This section searches 12 crystals of three elements for a crystal with a density of 8.90 g/cm³, allowing a deviation of 0.20 g/cm³. Calculations with SevenNet-0 in SevenNet are carried out for one candidate after another.

The mean atomic mass of each candidate is already known and is listed in the table below.

| candidate | structure | mean atomic mass (u) |
|---|---|---|
| ZnHg2S3 | P3m1 | 93.79 |
| KLaO2 | P6_3/mmc | 52.50 |
| ZnCdO2 | Cm | 52.45 |
| CaSnO3 | R-3 | 41.36 |
| W3Si5Ge | Imm2 | 84.95 |
| WMoO6 | P2_1/m | 46.97 |
| FeCoNi6 | Cmmm | 58.37 |
| Ga5Co2Ru3 | R-3m | 76.97 |
| GdVO4 | I4_1/amd | 45.36 |
| Mg2AsBr | R-3m | 50.86 |
| SnSiO4 | I-4 | 35.13 |
| Ti3VO8 | Cm | 26.88 |

Earlier results for crystals of three elements show that those with a higher mean atomic mass mostly have a higher density. This guides the choice of candidates.

The first candidate is Ti3VO8, whose density comes out as 3.66 g/cm³. The result lies below the target, so the search turns to Ga5Co2Ru3, whose mean atomic mass of 76.97 u is higher. Its calculated value is 9.62 g/cm³. Since the result is above the target, a crystal with a lower mean atomic mass is chosen next. This is FeCoNi6, whose mean atomic mass is 58.37 u, and its result is 8.86 g/cm³. For FeCoNi6, the result of 8.86 g/cm³ agrees with 8.90 g/cm³ within the tolerance, completing the search after three runs.